**Search among crystals of four elements for a chosen transverse speed of sound**

Among 8 crystals of four elements, one is sought whose transverse speed of sound lies within 0.1 km/s of 2.6 km/s. Candidates are calculated one after the other, using PET-OMat-S in UPET 0.3.1.

Earlier calculations provide these values of the mean nearest-neighbour distance:

```
candidate           mean nearest-neighbour distance (Å)
NbCrRu4N6 (P-3m1)                                2.0957
BeCd2Se2S (Imm2)                                 2.3519
Y2AlGaP4 (Cm)                                    2.4658
Cu2GeTeS2 (Imm2)                                 2.3470
Nb2Cr2SiC3 (P3m1)                                2.1711
VCr3B3C (Amm2)                                   1.9495
HfVWC2 (R3m)                                     2.1383
CrFe4SiB2 (I4/mcm)                               2.1166
```

Earlier data on crystals of four elements link the mean nearest-neighbour distance to the transverse speed of sound. A larger mean nearest-neighbour distance there mostly means a lower transverse speed of sound. This directs the search.

The first run is for Y2AlGaP4. Its transverse speed of sound is 1.9 km/s.

Too low. Cu2GeTeS2 is chosen next for its smaller mean nearest-neighbour distance of 2.3470 Å. The result is 2.4 km/s.

The result is below the target. The next candidate should have a smaller mean nearest-neighbour distance. Nb2Cr2SiC3, at 2.1711 Å, gives 4.1 km/s.

Search closed without a match after three runs. The results so far and the search rule put the wanted mean nearest-neighbour distance between 2.1711 Å and 2.3470 Å. No untried candidate has a mean nearest-neighbour distance in that interval. The closest result was that of Cu2GeTeS2, at 2.4 km/s.